Which of 10 crystals that contain magnesium has a formation energy of -0.895 eV/atom, within 0.050 eV/atom? The formation energy is calculated for one candidate at a time with LDA in CP2K. The following table gives the volume per atom of the candidates, as obtained in earlier calculations.

```
candidate,structure,volume per atom (Å³)
Mg4Te2SeS,Pm,28.23
Mg4SbNCl2,I-4m2,19.17
Mg3PbS4,Pm-3m,19.55
Mg2ZnCdO4,P4/mmm,10.48
MgSnP2,R3m,24.34
MgZnCd2O4,R3m,13.60
MgGaInO4,Imma,11.50
Mg4Te3Se,Pmm2,31.16
CaMgHN,I4_1md,12.94
Mg6TeSe5,P31m,27.00
```

The choice of candidates is guided by earlier results for crystals that contain magnesium: there, a larger volume per atom mostly comes with a higher formation energy.

The search begins with Mg6TeSe5, which gives -1.112 eV/atom.

Because the value is too low, the search turns to Mg4Te3Se, which has a larger volume per atom (31.16 Å³). The calculation gives -0.897 eV/atom.

The search is complete after two runs, because this crystal matches the target within the tolerance.